Using revTPSS in VASP, the volume per atom of YRh2Si2 (I4/mmm) is calculated at several values of the pressure until it comes to 15.95 Å³, within 0.04 Å³. The calculations are limited to 0, 2, 4 and 6 GPa, and no other settings are possible.

Starting at 0 GPa, the value comes out as 16.03 Å³. So far the result is too high. From physics we know that pressure lowers the volume per atom. Following that, the next run is at 4 GPa, which gives 15.67 Å³.

Since the results at 0 GPa and 4 GPa bracket the target, we try 2 GPa, which lies in between, and get 15.84 Å³. No available setting meets the tolerance. The target 15.95 Å³ falls between the results of the neighbouring settings 0 GPa and 2 GPa. Of these, 0 GPa comes closest, at 16.03 Å³. Drawing a straight line between the two results, the target would be reached at about 0.8 GPa.